**The volume per atom of crystals of three elements and the closest match to a target**

Among 10 crystals of three elements, which one reaches a volume per atom of 33.0 Å³ within 0.5 Å³? RPBE calculations in SIESTA 5.4.2 test one candidate at a time. The table lists the known mean atomic mass of every candidate.

```
candidate  structure  mean atomic mass (u)
HfMoO5            Pm                  50.6
TaIrO4        P2_1/c                  72.9
Mg2SiO4       spinel                  20.1
ScTaO4          P2/c                  48.3
HfWO5         Pmn2_1                  63.2
Ga3InSb4       P-43m                 101.4
Sc3Al2N5        C2/m                  25.9
MnAs2O6        P-31m                  33.4
Al2AsP         P-4m2                  40.0
NiAs2Se6       P-31m                  75.8
```

Among crystals of three elements, a higher mean atomic mass has mostly gone with a larger volume per atom in earlier results, and the search uses this as a guide.

The first candidate is TaIrO4, with a volume per atom of 11.8 Å³. Since the value lies below the target, Ga3InSb4 is chosen next for its higher mean atomic mass of 101.4 u. It yields 33.2 Å³. Its result meets the target of 33.0 Å³ within the tolerance, and the search among the crystals ends.